Selection of a crystal from crystals of space group I4/m by its band gap

The question is which of 8 crystals of space group I4/m has a band gap of 0.781 eV, within 0.100 eV. The band gap is calculated with RPBE in GPAW 26.7.0, one candidate at a time. Structures were not relaxed in this step. They had been relaxed beforehand with PBE.

The table lists the known mean atomic mass of each candidate.

| candidate | mean atomic mass (u) |
|---|---|
| Li6NCl3 | 16.20 |
| HfCd2PbO6 | 70.65 |
| Li6I3N | 43.63 |
| Li4WO4 | 30.62 |
| ZnCu4 | 63.91 |
| HfCd2SnO6 | 61.80 |
| Li6Br3N | 29.54 |
| Li4SnO4 | 23.39 |

Guide for the search: earlier results for crystals of space group I4/m. In these, the band gap is mostly smaller where the mean atomic mass is higher.

Li4SnO4 is calculated first. It gives 1.601 eV. Too high. The next pick is Li6I3N, whose mean atomic mass is higher, at 43.63 u. It gives 2.584 eV. Li6I3N did not bring the result closer. The mean atomic mass is only a rough guide. Since the value is too high, HfCd2PbO6 follows. Its mean atomic mass of 70.65 u is higher. The calculation gives 0.735 eV. The tolerance is met. This crystal is the result of the search.